Among 11 crystals that contain germanium, we look for one with a band gap of 3.9 eV, within 0.2 eV. The band gap is calculated for one candidate at a time with PBE0@PBE in GPAW. The atomic positions and cell shapes come from an earlier relaxation with PBEsol, a different method from the one used for the values themselves. We already know the mean atomic mass of all candidates. The table lists it.

```
candidate   structure  mean atomic mass (u)
HfSi4GeN8          Pm                    34
SiGeSnPbO8         P2                    46
Rb4GeS4         P-43m                    60
Si3GeO8          Cmmm                    24
Si3GeSn2N8         Pm                    36
Sr2Ge            Pnma                    83
Mg2GeSnO6          Pm                    34
Hf2SiGeO8          Pm                    49
SiGeO4             C2                    27
Si3Ge2SnN8         Pm                    33
SiGe3O8          Immm                    31
```

For crystals that contain germanium, earlier results suggest a useful rule: where the mean atomic mass is higher, the band gap is mostly smaller. This helps decide which candidate to try.

First in line is Sr2Ge, with a result of 1.4 eV. This is too low, so the next candidate should have a lower mean atomic mass: Rb4GeS4, with 60 u. It gives 4.1 eV. That result lies within the tolerance, which makes this crystal the one being sought. The search ends after two runs.